In this example we wanted to know at which strain along [110] under uniaxial stress the volume per atom of PbTe (rock salt) reached 33.61 Å³, within 0.01 Å³. We answered this with PBEsol calculations in the unnamed code. We could only run calculations at 0, +0.75, +1.5 and +2.25 %, so we limited the search to these settings.

We began with a run at 0 %, which gave 33.43 Å³. At this point the value was too low. We knew that stretching a crystal usually gives it more volume, so we chose +1.5 % as the next setting, on the side that this pointed to. It gave 33.61 Å³. This met the target of 33.61 Å³ within the tolerance, so we stopped.